**Finding the biaxial strain in the (0001) plane that gives SiGe (wurtzite) a wanted mean nearest-neighbour distance**

We want to find the biaxial strain in the (0001) plane at which the mean nearest-neighbour distance of SiGe (wurtzite) reaches 2.3936 Å, within 0.0020 Å. To answer this, we run calculations with PET-OMat-S in UPET 0.3.1. For this question, the available settings are -2.4, -1.6, -0.8 and 0 %, and we cannot compute any values in between.

The search starts at 0 %, where the result is 2.4209 Å. The current value is too high, and stretching a crystal usually moves its atoms apart. The next setting is therefore -0.8 %. It returns 2.4075 Å. From a linear estimate based on the last two runs, we expect the target near -1.63 %. We run at -1.6 %, the closest available setting, and obtain 2.3943 Å. The search stops here, with three runs in total, because this value matches 2.3936 Å closely enough.